Finding the pressure that gives ZnSiN2 (P3m1) a set lattice parameter c

At which pressure does the lattice parameter c of ZnSiN2 (P3m1) come to 5.1540 Å, within 0.0030 Å? We find out with LDA in CP2K. Our data set gives results at 0, 3, 6 and 9 GPa only.

At 9 GPa the calculation gives 5.1151 Å.

Here pressure usually shortens the lattice parameters. Our result is too low, so 6 GPa is the sensible next step. It yields 5.1331 Å.

The linear estimate from the last two runs is about 2.5 GPa. The nearest setting we can use is 3 GPa. The result is 5.1527 Å.

We are within the tolerance now, and the search stops after three runs.

The table below gives the runs in the sequence they were made.

```
pressure (GPa),c (Å)
9,5.1151
6,5.1331
3,5.1527
```